We want to find the biaxial strain in the (001) plane at which NbAl3 (I4/mmm) has a density of 4.54 g/cm³, within 0.01 g/cm³. The runs are done with PBEsol, using GPAW 26.7.0. We should keep in mind that runs can only be made at the following settings: 0, +0.75, +1.5 and +2.25 %.

The first run, at 0 %, gives 4.60 g/cm³. The value so far is too high. Since stretching a crystal usually lowers its density, the next setting should lie on the side this indicates, and so we take +0.75 %, which gives 4.55 g/cm³. That lies within the tolerance of the target, so the search ends here.